### A target electron–phonon coupling constant among crystals with the bcc structure

The task is to find, among 10 crystals with the bcc structure, a crystal with an electron–phonon coupling constant of 0.934, to within 0.050. Each candidate is calculated separately with PBEsol in the unnamed plane-wave code. Earlier calculations give the Drude plasma energy for every candidate. These values are collected in the following table.

| candidate | Drude plasma energy (eV) |
|---|---|
| V | 8.424 |
| Nb | 9.383 |
| Li | 6.710 |
| Rb | 3.798 |
| K | 4.224 |
| Ba | 3.042 |
| W | 7.818 |
| Mo | 8.844 |
| Sr | 2.517 |
| Na | 6.024 |

Within crystals with the bcc structure, earlier results show that the electron–phonon coupling constant is mostly larger when the Drude plasma energy is higher. Candidates are chosen with this in mind.

For V, the first candidate, the calculation gives 1.579. We need a lower value and therefore a lower Drude plasma energy. The next candidate, Na (6.024 eV), yields 0.182. Drawing a straight line through the last two results gives a Drude plasma energy of about 7.316 eV for the target. Next, then, is W (7.818 eV), with 0.299. The search ends without a match. Based on the results so far and the search rule, the wanted crystal should have a Drude plasma energy between 7.818 eV and 8.424 eV, but none of the untried candidates falls in that range. The closest result came from W, with 0.299.